Using UPET with PET-MAD-S 1.6, we searched for the biaxial strain in the (001) plane that brought the mean nearest-neighbour distance of SrLuAl4Ge4 (P2/m) to 2.628 Å, within a tolerance of 0.001 Å. Only the settings 0, +0.8, +1.6 and +2.4 % were available for the calculations.

The starting point was 0 %, with a result of 2.622 Å. Because stretching a crystal usually moves its atoms apart and the last result was too low, the search proceeded to +1.6 %. This run gave 2.632 Å. Drawing a straight line through the last two points gave an estimate of about +0.96 %. The nearest available setting was +0.8 %, which gave 2.628 Å. The target of 2.628 Å was thus met within the tolerance, and no further runs were made.